Which of the crystals that contain tungsten has the elastic constant C33 we want?

We search 11 crystals that contain tungsten for one with an elastic constant C33 of 317.6 GPa, allowing 20.0 GPa either way. Each candidate is calculated on its own, with PBE in CP2K 2026.2. Earlier calculations give us the mean nearest-neighbour distance of every candidate, listed here:

| candidate | structure | mean nearest-neighbour distance (Å) |
|---|---|---|
| ZrWTe8 | P422 | 2.891 |
| PdW | P4/mmm | 2.726 |
| WAs | I4_1md | 2.570 |
| Re3W | P4/mmm | 2.701 |
| Ta3W | P4/mmm | 2.833 |
| WO3 | P6/mmm | 1.906 |
| WMoSiC | P3m1 | 2.291 |
| WAs2 | I4/mmm | 2.682 |
| WSiGe | I4mm | 2.649 |
| WSnTe8 | P422 | 2.910 |
| WC | wurtzite | 1.978 |

We can use a trend seen in earlier results for crystals that contain tungsten. Those with a larger mean nearest-neighbour distance mostly have a lower elastic constant C33, which tells us where to look.

First we calculate PdW and get an elastic constant C33 of 388.2 GPa. That is too high, so next we try a crystal with a larger mean nearest-neighbour distance: Ta3W, whose mean nearest-neighbour distance is 2.833 Å. It gives 310.8 GPa. This crystal meets the target of 317.6 GPa, so no more candidates need to be checked. In total the search took two runs.